Goal: the biaxial strain in the (001) plane at which NaNiSe2 (C2/c) has a density of states near the Fermi level of 0.631 states/eV per atom, within 0.007 states/eV per atom. Calculations with PBEsol in GPAW 26.7.0. Choice of setting is restricted to -2, -1, 0, +1 and +2 %.

Beginning at 0 %: 0.670 states/eV per atom. The result is too high. To find the direction, a run at +1 % follows: 0.704 states/eV per atom. The last two points, joined by a straight line, give about -1.1 %. Closest available is -1 %, giving 0.634 states/eV per atom. This is within tolerance, and the search ends after three runs.